**Finding the biaxial strain in the (11-20) plane for a target mean nearest-neighbour distance in Mg2GeSnO6 (R3)**

The task is to find the biaxial strain in the (11-20) plane that gives Mg2GeSnO6 (R3) a mean nearest-neighbour distance of 1.9788 Å. The result may differ from the target by 0.0009 Å. Each run uses PBE in VASP. Calculations are available only at -2, -1, 0, +1 and +2 %.

A first calculation at 0 % yields 1.9764 Å.

The last value was too low. It is known that stretching a crystal usually moves its atoms apart. We therefore try +2 %. With this setting the result is 1.9828 Å.

A straight line through the two latest runs suggests about +0.7 %. The run is made at +1 %, the closest available setting. It gives 1.9809 Å.

Between 0 % and +1 % the result passes the target of 1.9788 Å. Neither of these neighbouring settings lands within the tolerance. There is no further setting between them. The closest is +1 %, giving 1.9809 Å. Linear interpolation places the target at about +0.5 %.